Matching a target formation energy within crystals that contain tellurium

Target: a formation energy of -1.0888 eV/atom, within 0.0400 eV/atom. Candidates: 10 crystals that contain tellurium. I calculate them one by one with MACE-MPA-0+D3(BJ), in MACE 0.3.16. The table gives the known mean atomic mass of every candidate.

\begin{tabular}{lrr}
\hline
candidate & structure & mean atomic mass (u) \\
\hline
BiSbTe2Se & Pm & 132.98 \\
P2TeO8 & C2/m & 28.87 \\
Cd2TeSe & P3m1 & 107.85 \\
Cd4Hg4Te6SeS & Pmm2 & 133.04 \\
Zn4Te3Se & Pm & 90.41 \\
Sn2TeS3 & R-3m & 76.87 \\
GeTeO4 & Cmmm & 44.04 \\
GaTe & P-6m2 & 98.66 \\
KNaLi2Te2 & Pccm & 55.19 \\
Mg5ZnHg2Te4S4 & P1 & 76.67 \\
\hline
\end{tabular}

Earlier results for crystals that contain tellurium show that those with a higher mean atomic mass mostly have a higher formation energy. I use this to choose candidates.

Mg5ZnHg2Te4S4 comes first. It gives -0.7711 eV/atom.

Too high. Moving to a lower mean atomic mass, the next choice is GeTeO4 (44.04 u), which yields -1.3797 eV/atom.

A linear estimate gives a mean atomic mass of about 59.64 u. Among the remaining candidates, KNaLi2Te2 is closest with 55.19 u. It gives -1.0658 eV/atom.

KNaLi2Te2 meets the target with -1.0658 eV/atom.